At what strain along [110] under uniaxial stress does the uniaxial stress of CaCu2O2 (I4_1/amd) reach −0.455 GPa, to within 0.100 GPa? This question is addressed here by calculations with MACE-MPA-0 in MACE 0.3.16. The set of settings at which calculations were possible is limited to -1.6, -0.8, +0.8 and +1.6 %.

At +1.6 %, the initial run yields 0.934 GPa. Given that the present result is too high, and given that more stretching needs more tensile stress, the appropriate next setting is +0.8 %. It gives 0.474 GPa. A straight line through the preceding two runs meets the target at approximately −0.82 %. Since −0.8 % is the nearest setting available, the calculation is made there, giving −0.492 GPa. With this result inside the tolerance, the search is complete after three runs.